Target: an ionisation energy of 7.21 eV, within 0.10 eV. Candidates: 9 films with (110) faces. Method: TPSS in VASP, one candidate per run. The geometries had been relaxed with PBE before the present calculations.

Known values of the band gap, from previous calculations, for all candidates:

| candidate | crystal structure | film | band gap (eV) |
|---|---|---|---|
| MgSiN2(110) | I-42d | 4.9 Å | 2.094 |
| AlP(110) | zinc blende | 15.6 Å | 1.334 |
| Li3As(110) | Fm-3m | 19.5 Å | 1.322 |
| NbN(110) | I4_1md | 7.2 Å | 0.175 |
| V2Cd2O7(110) | C2/m | 16.6 Å | 2.620 |
| SiO2(110) | C222_1 | 13.2 Å | 1.792 |
| ZnO(110) | zinc blende | 9.8 Å | 1.222 |
| GaSb(110) | zinc blende | 13.2 Å | 0.437 |
| HgSe(110) | zinc blende | 6.6 Å | 0.774 |

The search is guided by earlier results for films with (110) faces, in which a larger band gap mostly came with a higher ionisation energy.

First, MgSiN2(110) is calculated. Result: 4.99 eV.

The value is too low. The candidate V2Cd2O7(110) has a larger band gap, 2.620 eV, and its result is 7.15 eV.

The search ends with this crystal.